## The strain along [1-100] under uniaxial stress that gives SiC (R3m) a chosen uniaxial stress

For SiC (R3m), the uniaxial stress depends on strain along [1-100] under uniaxial stress. The aim is a value of −3.6 GPa, within 0.7 GPa. The calculations are done with r2SCAN in the unnamed code. The settings at which a calculation may be performed are restricted to -1.5, -0.75, +0.75 and +1.5 %.

The first result is 3.7 GPa. It comes from the run at +0.75 %.

So far the result was too high. It is known that more stretching needs more tensile stress. That pointed to −0.75 % as the next setting. The run gave −3.8 GPa. The target is −3.6 GPa, and this is within the tolerance. We stop here.